## A target maximum zone-centre phonon frequency without LO shift among crystals of space group P3m1 that contain chlorine

The search covers 11 crystals of space group P3m1 that contain chlorine. Target: a maximum zone-centre phonon frequency without LO shift of 257.2 cm⁻¹, within 5.0 cm⁻¹. Each candidate is calculated in turn, with PET-MAD-S 1.6 in UPET 0.3.1. Each candidate's mean atomic mass is listed below. No calculation is needed for it.

\begin{tabular}{lr}
\hline
candidate & mean atomic mass (u) \\
\hline
LiCuBrCl & 46.5 \\
CsTiTlCl6 & 66.4 \\
Ca2AsCl & 47.6 \\
Ca2SbCl & 59.3 \\
Ca2BiCl & 81.1 \\
Cu2BrCl & 60.6 \\
Cu2ICl & 72.4 \\
Li2ICl & 44.1 \\
Au2ICl & 139.1 \\
Na3BiSbCl9 & 51.3 \\
Ca2PCl & 36.6 \\
\hline
\end{tabular}

Earlier results for crystals of space group P3m1 that contain chlorine show a trend. Those with a higher mean atomic mass mostly have a lower maximum zone-centre phonon frequency without LO shift. This guides the choice.

Na3BiSbCl9 is calculated first. It gives 311.0 cm⁻¹.

The result is too high. Next is Ca2BiCl, with a higher mean atomic mass (81.1 u). It gives 233.5 cm⁻¹.

Fitting a straight line to the last two points gives a mean atomic mass of about 72.0 u. Cu2ICl, at 72.4 u, is the nearest match left. It yields 237.3 cm⁻¹.

That is too low. The next candidate has a lower mean atomic mass: Cu2BrCl, at 60.6 u. It gives 253.7 cm⁻¹.

Cu2BrCl gives 253.7 cm⁻¹. This meets the target, after four runs.